For BeS (wurtzite), we look for the pressure that brings the width of the top valence band to 3.11 eV, within 0.01 eV. The runs are done with PBEsol in the unnamed plane-wave code. Runs can only be done at -2, -1, 0, 0.3, 0.7, 1.5, 3, 5, 7.5 and 10 GPa. Nothing in between is available.

At 0 GPa, the first calculation yields 3.04 eV. This is too low, and a single run does not show which way to go. A second run at 5 GPa gives 3.23 eV. The linear estimate from the last two runs puts the target near 1.84 GPa. We run at 1.5 GPa, the closest setting, and obtain 3.10 eV. The target of 3.11 eV is met within the tolerance, and the search finishes after three runs.